## Finding the biaxial strain in the (001) plane at which Fe2Co3Ni3 (P-4m2) has the wanted strain normal to the plane

The question for Fe2Co3Ni3 (P-4m2) is at which biaxial strain in the (001) plane its strain normal to the plane reaches 1.168 %, within 0.100 %. We answer it with LDA calculations in the unnamed code. Only the settings -1, -0.5, +0.5 and +1 % are available for runs.

The first run, at +1 %, gives -1.192 %. Our current value was too low. Physics helps here: a crystal that is stretched in a plane usually gets thinner across it. That fixes the side of the next setting, +0.5 %, and the run there gave -0.598 %. Drawing a straight line through the last two results puts the target at roughly -0.99 %. The next run was therefore at -1 %, the nearest available setting, and gives 1.202 %. The value is within the tolerance, and we stopped the search at this point, after three runs in total.